Protocol: selecting one of the crystals that contain aluminium by its volume per atom

Which of 12 crystals that contain aluminium has a volume per atom of 16.82 Å³, within 0.50 Å³? I calculate the volume per atom candidate by candidate with PBEsol in Quantum ESPRESSO 7.5.

The mean atomic mass is already known for each candidate:

<table>
<tr><th>candidate</th><th>structure</th><th>mean atomic mass (u)</th></tr>
<tr><td>V3Al3N8</td><td>R3</td><td>24.70</td></tr>
<tr><td>Sc5AlN6</td><td>P2/m</td><td>27.98</td></tr>
<tr><td>AlInCu2Se4</td><td>I-4</td><td>73.10</td></tr>
<tr><td>La4AlGa3O12</td><td>R-3</td><td>49.19</td></tr>
<tr><td>Y2AlN3</td><td>P-3m1</td><td>41.14</td></tr>
<tr><td>AlInBAs3</td><td>Imm2</td><td>62.90</td></tr>
<tr><td>AlAuN2</td><td>R3m</td><td>62.99</td></tr>
<tr><td>AlB3Sb2N2</td><td>P3m1</td><td>41.37</td></tr>
<tr><td>AlB3AsN3</td><td>Cm</td><td>22.04</td></tr>
<tr><td>Y5AlP6</td><td>P-6m2</td><td>54.78</td></tr>
<tr><td>Al3Ir</td><td>P-6m2</td><td>68.29</td></tr>
<tr><td>AlAgO2</td><td>P6_3/mmc</td><td>41.71</td></tr>
</table>

Guide for the search: among crystals that contain aluminium, earlier results show that a higher mean atomic mass mostly comes with a larger volume per atom.

I begin with AlAuN2 and obtain a volume per atom of 12.29 Å³. Since the result falls short of the target, I choose AlInCu2Se4, with a higher mean atomic mass of 73.10 u. It yields 22.61 Å³. The linear estimate points to a mean atomic mass of about 67.43 u. I take Al3Ir, whose mean atomic mass of 68.29 u is nearest among the remaining ones, and get 15.16 Å³. Search closed without a match. From the results so far and the rule that guided the search, the wanted crystal should have a mean atomic mass between 68.29 u and 73.10 u, but none of the untried candidates falls in that range. The closest result was that of Al3Ir, at 15.16 Å³.